Biaxial strain in the (11-20) plane needed for a target minimum direct gap in AlAgO2 (P6_3/mmc)

At which biaxial strain in the (11-20) plane does the minimum direct gap of AlAgO2 (P6_3/mmc) reach 2.64 eV, within 0.03 eV? Calculations with WC in FLEUR answer this. Before these calculations, all structures had been relaxed with r2SCAN. The data set covers -1.5, -0.75, 0, +0.75 and +1.5 % and no other settings.

The search begins at 0 %, with a result of 2.50 eV.

This is too low. One run does not show which way to go, so a second run is made at +1.5 %. It gives 2.21 eV.

A linear estimate from the last two runs gives about -0.72 %. We run at the nearest setting, -0.75 %, and get 2.62 eV.

This is within the tolerance. The search ends here.